The maximum zone-centre phonon frequency without LO shift of HfC (rock salt) is to be brought to 498.2 cm⁻¹, within 5.0 cm⁻¹, by a suitable choice of strain along [001] under uniaxial stress. The calculations use PBE in GPAW 26.7.0. Calculations can be run only at the settings -3, -2, -1 and 0 %, so the answer has to be taken from among these values.

The first run, at 0 %, gives 433.5 cm⁻¹. The search began at the edge of the available settings, where the result came out too low. This leaves one direction open, and the run with −1 % gives 464.2 cm⁻¹. Drawing a straight line through the two latest points puts the target at roughly −2.1 %. At −2 %, the nearest available setting, the result is 496.7 cm⁻¹. This meets the target of 498.2 cm⁻¹ within the tolerance, and no further runs are needed.